### Picking a crystal by band gap among crystals that contain aluminium

I wanted one of 10 crystals that contain aluminium with a band gap of 1.327 eV, within 0.200 eV. The candidates were calculated one by one with PBE in CP2K. The atomic positions and cells were relaxed with LDA first, and the calculations here were run on those structures.

Known mean atomic mass for all candidates:

| candidate | structure | mean atomic mass (u) |
|---|---|---|
| CrAlMoC | P6_3mc | 47 |
| MgAl2InSi2 | Pmn2_1 | 42 |
| AlIn2AsP2 | Imm2 | 66 |
| Al2W | Cmmm | 79 |
| Sc3AlIn2N6 | C2/m | 40 |
| La2AlRuO6 | P4/mmm | 50 |
| LaLuScAlO6 | R3 | 48 |
| Al3GaO6 | R3 | 25 |
| Al2InBSb4 | R3m | 83 |
| ZnAlGaO4 | R3m | 32 |

What helps here is that, in earlier results for crystals that contain aluminium, a higher mean atomic mass has mostly come with a smaller band gap. So the mean atomic mass can guide which one to check. Starting with LaLuScAlO6, the calculated band gap is 4.878 eV. That's above the target. Next is Al2W, whose mean atomic mass is higher at 79 u, and it gives 0.000 eV. Going by a straight line through the last two results, the target sits at roughly 71 u in mean atomic mass. Next is AlIn2AsP2 (66 u), the closest match left, at 1.192 eV. This crystal fits 1.327 eV, which means the search is over after three runs.